For InSb (rock salt), the aim was to find the biaxial strain in the (001) plane at which the mean nearest-neighbour distance reaches 3.004 Å, to within 0.001 Å. The calculations were made with PBEsol in VASP. Only the settings 0, +0.5, +1 and +1.5 % can be run, and no values in between.

The first run, at 0 %, gave 3.018 Å. With the extreme setting of the first run giving too high a result, every remaining candidate lay on a single side of it. Of these, +0.5 % was tried next, and the calculation returned 3.011 Å.

A linear estimate based on the last two runs gives about +1.00 %, so I took the nearest available setting, +1 %. It gave 3.003 Å. With this result the target is met within the tolerance, after three runs.

The runs described above are listed below in the order in which they were made.

```json
[
  {"strain (%)": 0, "mean nearest-neighbour distance (Å)": 3.018},
  {"strain (%)": 0.5, "mean nearest-neighbour distance (Å)": 3.011},
  {"strain (%)": 1, "mean nearest-neighbour distance (Å)": 3.003}
]
```